Which of 11 crystals of space group P3m1 has a longitudinal speed of sound of 6.061 km/s, within 0.200 km/s? The longitudinal speed of sound is calculated with LDA in CP2K for one candidate at a time. The following table reports the volume per atom of each candidate from earlier calculations.

\begin{tabular}{lr}
\hline
candidate & volume per atom (Å³) \\
\hline
Al2SbAs & 25.27 \\
ZnSiN2 & 10.21 \\
Al2GaIn3P6 & 22.36 \\
Zn2CdS3 & 20.47 \\
Al2InSbAs2 & 25.91 \\
ZnCdSe2 & 24.57 \\
Al4AsP3 & 20.57 \\
GaB2SbAs2 & 17.58 \\
Al3BiSbAs & 27.05 \\
GeC & 11.43 \\
Cd2TeSe & 30.50 \\
\hline
\end{tabular}

Within crystals of space group P3m1, earlier results link a larger volume per atom to a smaller value of longitudinal speed of sound in most cases. The candidates are chosen accordingly. Starting with Al2InSbAs2, the longitudinal speed of sound is found to be 4.650 km/s. Because the result is too low, Zn2CdS3 is calculated next. Its volume per atom of 20.47 Å³ is smaller, and it yields 4.998 km/s. This result is too low, so the next candidate has a smaller volume per atom: GaB2SbAs2, with 17.58 Å³. It gives 5.935 km/s. With this result the search for a crystal matching 6.061 km/s is complete.